The question here is at which pressure the lattice parameter a of HgPbTeSe (P4/mmm) reaches 4.279 Å, within 0.008 Å, and calculations with PBEsol in CP2K 2026.2 are used to answer it. At our disposal are runs at the settings 0, 2, 4 and 6 GPa and at no others, and it is within this set that the answer has to be found.

We begin at 0 GPa, where the calculation gives 4.430 Å. It is known that pressure usually shortens the lattice parameters. With the current value too high, this fixes the side on which the search must continue, and the run with 4 GPa returned 4.318 Å.

The last two runs, joined by a straight line, suggest that the target is reached at about 5.4 GPa. We therefore take 6 GPa, the nearest setting, and obtain 4.274 Å. The result falls within the tolerance of the target, and the search is complete after three runs.